### Finding the share of Al replaced by Ga that gives AlN (zinc blende) the wanted mean nearest-neighbour distance

For AlN (zinc blende), we look for the share of Al replaced by Ga at which the mean nearest-neighbour distance comes to 1.9495 Å, allowing 0.0030 Å either way. We use r2SCAN in the unnamed plane-wave code for each calculation. Only the settings 0, 25, 50, 75 and 100 % can be used for the runs, so we have to pick from this list.

For a start, we try 75 %, which gives 1.9130 Å.
The result is too low, but a single run does not show which way to move. A second run at 50 % gives 1.9061 Å.
We went the wrong way with the last step, so we switch to the other side and run at 100 %. This gives 1.9476 Å.
That is close enough to the target of 1.9495 Å, so the search stops here after three runs.